We look for the biaxial strain in the (001) plane at which Ba3TiAl2O8 (Cm) has a minimum direct gap of 2.37 eV, within 0.01 eV, using PBEsol in Quantum ESPRESSO 7.5. We can run the calculations at -1, -0.5, 0, +0.5 and +1 %, and at no other settings.

We start at 0 % and obtain 2.42 eV. The value is above the target. Since one run gives no direction, we try +1 % next, which gives 2.47 eV. A straight line through the two latest results hits the target at about -1.00 %. The closest setting is -1 %, with a result of 2.37 eV. This result is close enough to 2.37 eV, so we stop here.